Band gap of GaAs (wurtzite) as a function of shear strain between [11-20] and [1-100]

For GaAs (wurtzite), the band gap is to be brought to 0.247 eV, within 0.010 eV, by choice of shear strain between [11-20] and [1-100]. Each run is a calculation with PBE in GPAW. Before these calculations, the structures were relaxed with r2SCAN. The calculations are restricted to the settings 0, +2.25, +4.5 and +6.75 %.

The first run, at +4.5 %, gives 0.345 eV.

The value is too high, and the direction is not yet known. A second run at 0 % gives 0.505 eV.

The linear estimate from the last two runs is about +7.3 %. The next run is at the nearest setting, +6.75 %, and gives 0.248 eV.

With 0.248 eV at +6.75 %, the condition is fulfilled after three runs.